The aim is to find, among 10 point defects in crystals that contain magnesium, one with a maximum gap near the Fermi level of 5.5 eV, within a tolerance of 0.2 eV. The calculations use r2SCAN in the unnamed plane-wave code and are done one candidate at a time.

For each candidate, the distance to the site's neighbours from earlier calculations is as follows.

| candidate | crystal structure | defect | mean distance to neighbours (Å) |
|---|---|---|---|
| Mg6Se5S | C2/m | P-doped, cell of 48 atoms | 2.64 |
| Mg2Si | antifluorite | Cu-doped, cell of 48 atoms | 2.68 |
| Mg5Zn2O7 | C2/m | Al-doped, cell of 42 atoms | 1.97 |
| Mg2ZnCd2HgTe6 | C2 | In-doped, cell of 36 atoms | 2.88 |
| MgZnTe2 | R3m | Al-doped, cell of 32 atoms | 2.72 |
| MgGeAs2 | I-42d | Ni-doped, cell of 32 atoms | 2.28 |
| MgZn4Te2Se3 | Cm | 16.7% As | 2.40 |
| La2MgGeO6 | R-3 | Ga-doped, cell of 70 atoms | 1.96 |
| BaMg2P2O8 | R-3 | 25% As | 1.69 |
| MgZnSi2N4 | P2_1 | S-doped, cell of 32 atoms | 2.22 |

In earlier results for point defects in crystals that contain magnesium, the maximum gap near the Fermi level was mostly smaller when the distance to the site's neighbours was larger. The next candidate is chosen with this in mind. For the first candidate, MgZn4Te2Se3 with 16.7% As, the maximum gap near the Fermi level comes out as 1.7 eV. Since the value falls short of the target, BaMg2P2O8 with 25% As was taken next because of its smaller distance to the site's neighbours of 1.69 Å. The result is 5.4 eV. The search therefore ends with this crystal.